Problem: among 10 films that contain selenium, find one with an ionisation energy within 0.070 eV of 5.642 eV. Method: HSE06, in the unnamed code, calculating one candidate after another. Before these calculations, the structures were relaxed with a different method, PBEsol.

Earlier calculations give the band gap of each candidate, listed in the table below.

| candidate | crystal structure | film | band gap (eV) |
|---|---|---|---|
| ZnHgTeSe(11-20) | R3m | 8.6 Å | 1.73 |
| Hg3SeS2(010) | Cm | 19.0 Å | 0.81 |
| Hg2TeSe(11-20) | P3m1 | 8.9 Å | 1.43 |
| MgZnSe2(11-20) | R3m | 8.2 Å | 3.32 |
| ZnHgSeS(11-20) | P3m1 | 4.0 Å | 2.94 |
| GaCuSe2(110) | I-42d | 17.7 Å | 1.81 |
| Ga2HgSe2(010) | C2/m | 7.5 Å | 1.01 |
| Cd5TeSeS3(11-20) | R3m | 8.5 Å | 2.27 |
| Sn2Pb3Te4Se(100) | I4mm | 8.9 Å | 0.82 |
| NaAuSe(11-20) | P6_3/mmc | 8.8 Å | 2.97 |

Earlier calculations on films that contain selenium show that the ionisation energy mostly increases with the band gap. This rule, which we apply only to films that contain selenium, guides the choice. We start with NaAuSe(11-20). The calculation gives 5.819 eV. Since the value is too high, we look for a smaller band gap. ZnHgSeS(11-20), at 2.94 eV, gives 6.415 eV. The value for ZnHgSeS(11-20) is further from the target than before. This shows that the band gap alone does not fix the result, and the search continues. We are above the target, so we move to ZnHgTeSe(11-20), with a smaller band gap of 1.73 eV. Its result is 5.780 eV. A straight line through the last two results puts the target at a band gap of about 1.47 eV. Of the remaining crystals, Hg2TeSe(11-20) comes nearest (1.43 eV), and it gives 5.650 eV. That matches the target of 5.642 eV, and the search is complete.